### Finding the biaxial strain in the (0001) plane that gives SiO2 (P6_222) a wanted volume per atom

I ask at which biaxial strain in the (0001) plane the volume per atom of SiO2 (P6_222) reaches 14.48 Å³, within 0.01 Å³, and answer it with Tersoff calculations in LAMMPS. For this question I am restricted to runs at 0, +1, +2 and +3 %.

Beginning with 0 %, I get 14.28 Å³. Because stretching a crystal usually gives it more volume, a value that is too low tells me which side to search. I choose +1 % and obtain 14.39 Å³. Drawing a straight line through the two latest results, I expect the target at roughly +1.8 %. The nearest setting I can use is +2 %. It gives 14.48 Å³. This meets the target of 14.48 Å³ within the tolerance, so no further run is needed.